## Selection by band gap within a set of crystals that contain lithium

To determine which of 14 crystals that contain lithium has a band gap of 4.247 eV (tolerance 0.200 eV), successive PBE calculations were performed in ABINIT 10.8.3, one candidate at a time.

The following table gives the known mean atomic mass of each candidate.

```
candidate          mean atomic mass (u)
Li2TaNbSe6 (R3)                   76.16
Li6S2ICl (P4/mmm)                 26.81
Li2CrTe2 (P-4m2)                  64.22
Ba2Li2AsP (Pmm2)                  65.74
BaLiP (P-6m2)                     58.41
Li6AgBiO6 (R-3m)                  32.46
Li2TaTe2 (P-4m2)                  90.01
NaLi7O4 (P-43m)                   11.30
Na2LiRh3O6 (C2/m)                 38.14
Li4Ta3NbO12 (R3)                  42.78
Li2ZrMoO6 (R3)                    29.70
LiAg2Sn (Heusler)                 85.35
NaLiSO (P3m1)                     19.50
NaLiCO3 (C2/m)                    14.99
```

In previous work on crystals that contain lithium, crystals with a higher mean atomic mass were found for the most part to have a smaller band gap. This observation informed the order in which candidates were examined. The initial candidate was Li2ZrMoO6, whose band gap came out at 2.657 eV. With the result below the target, the search moved to NaLi7O4, whose mean atomic mass is lower at 11.30 u, and obtained 4.410 eV. As the value lies within the tolerance, this is the crystal sought, found after two runs.